Search over share of La replaced by Y for a chosen transverse speed of sound of La (fcc)

The question is which share of La replaced by Y brings the transverse speed of sound of La (fcc) to 0.486 km/s, within 0.090 km/s. Each run uses PET-OMAD-S in UPET 0.3.1. Only the settings 0, 25, 50, 75 and 100 % are available for runs.

The search starts at 75 % and gets 1.663 km/s. Too high so far. With a single run the direction is unknown, so 100 % is tried next: 2.200 km/s. A linear estimate from the last two runs puts the target near 20 %. The closest setting, 25 %, yields 0.951 km/s. The step helped but fell short. A run further on, at 0 %, yields 0.486 km/s. This is within tolerance of the target, 0.486 km/s, and the search ends after four runs.

All runs, in the order made:

```
share replaced (%)	transverse speed of sound (km/s)
75	1.663
100	2.200
25	0.951
0	0.486
```